## Matching a required effective electron mass within crystals of four elements

The search covers 13 crystals of four elements. Target: an effective electron mass of 0.614 mₑ, tolerance 0.030 mₑ. Each candidate is calculated separately with LDA in GPAW. Before these calculations, all structures had been relaxed with PBE.

For each candidate, minimum direct gap is already available from earlier calculations:

| candidate | minimum direct gap (eV) |
|---|---|
| HfZnTl2S4 (C2/m) | 1.2 |
| Zr2SiGeO8 (Cmmm) | 1.1 |
| Sr2MgWO6 (I4/m) | 2.9 |
| Mg2HfSiO6 (R3) | 4.7 |
| Cd2PbSe2S (I-4m2) | 0.9 |
| Al2InAs2P (Imm2) | 0.9 |
| Li2TaNbO6 (P4/m) | 2.3 |
| Al2GaAs2P (P3m1) | 1.1 |
| Li2TaNbO6 (R-3) | 2.9 |
| ScAlGa2N4 (P3m1) | 2.4 |
| SiGeSn2O8 (Immm) | 1.0 |
| MgZnGe2O4 (Pm) | 2.3 |
| Cs2Au2I3Cl3 (Fmm2) | 1.1 |

The choice of candidate follows a trend seen in earlier results for crystals of four elements. There, a larger minimum direct gap mostly comes with a larger effective electron mass.

1. Starting with Al2GaAs2P, the calculated effective electron mass is 0.078 mₑ.
2. The result is below the target, so the next candidate has a larger minimum direct gap: Li2TaNbO6 (R-3), at 2.9 eV. It gives 0.609 mₑ.

This is the crystal sought, and the search ends.